Search among sheets that contain tellurium for a target effective hole mass

To find which of 9 sheets that contain tellurium has an effective hole mass of 1.8 mₑ within 0.1 mₑ, I calculated the candidates one by one with r2SCAN+rVV10 in VASP. From earlier calculations, I have the following values of minimum direct gap for the candidates.

| candidate | form | minimum direct gap (eV) |
|---|---|---|
| ScBiTe2S | single layer | 1.15 |
| Ge2Sb4Te5Se3 | single layer | 0.86 |
| ScGeBiTe4 | single layer | 1.05 |
| SnPbTe2 | 2 layers | 0.80 |
| GeSnSb4Te8 | single layer | 0.79 |
| ScInTe3 | single layer | 1.00 |
| SnSb2Te4 | single layer | 0.79 |
| Mo2TeS3 | single layer | 1.59 |
| InTe | 2 layers | 1.50 |

I picked the next candidate using a trend seen in earlier results for sheets that contain tellurium, where those with a larger minimum direct gap mostly also have a larger effective hole mass.

Starting with SnSb2Te4, I obtain 0.2 mₑ. To raise the result, I turned to ScGeBiTe4, which has a larger minimum direct gap of 1.05 eV. Its result is 0.4 mₑ. Because this is too low, I picked InTe next, with a larger minimum direct gap (1.50 eV). The calculation yields 2.0 mₑ. The value is above the target. Moving to a smaller minimum direct gap, I calculated ScBiTe2S, whose minimum direct gap is 1.15 eV, and found 0.5 mₑ. The closest value I obtained was 2.0 mₑ, for InTe. Taken together with the rule used to guide the search, the results so far place the minimum direct gap of the wanted crystal between 1.15 eV and 1.50 eV. Because none of the remaining untried candidates lies in that window, the search ends here without a match.